This section records a search among 10 crystals that contain magnesium for one with an effective hole mass of 1.665 mₑ, with a tolerance of 0.050 mₑ. Candidates are calculated one after another with PBE using Quantum ESPRESSO 7.5. The following table lists the minimum direct gap of the candidates, drawn from calculations carried out earlier.

| candidate | minimum direct gap (eV) |
|---|---|
| MgZn2CdTe4 (P3m1) | 1.0 |
| Mg2TiGeO6 (R3) | 3.2 |
| Mg2Zn3SeS4 (R3m) | 1.8 |
| CaMg2Sb2 (P-3m1) | 1.4 |
| Mg3ZnTe3Se (R3m) | 1.7 |
| Mg2TiSnO6 (P4/mmm) | 2.1 |
| Mg2ZnCdS4 (I-42m) | 2.3 |
| MgZnCd2Se4 (I-4) | 1.1 |
| Mg2ZnCdO4 (R3m) | 1.4 |
| Mg5Te4S (R3m) | 1.8 |

The choice is guided by earlier results for crystals that contain magnesium: within that group, those with a larger minimum direct gap mostly show a larger effective hole mass.

Beginning with Mg2TiSnO6, the result is 1.381 mₑ. The result is below the target, which points to a crystal with a larger minimum direct gap. Mg2ZnCdS4, whose minimum direct gap is 2.3 eV, gives 0.507 mₑ. This goes against the rule of thumb: Mg2ZnCdS4 lies further from the target, showing that minimum direct gap is not the whole story. The search goes on. Since the result falls short of the target, Mg2TiGeO6 is chosen next for its larger minimum direct gap of 3.2 eV. Its value is 1.639 mₑ. This crystal matches the target within the tolerance and is the one sought.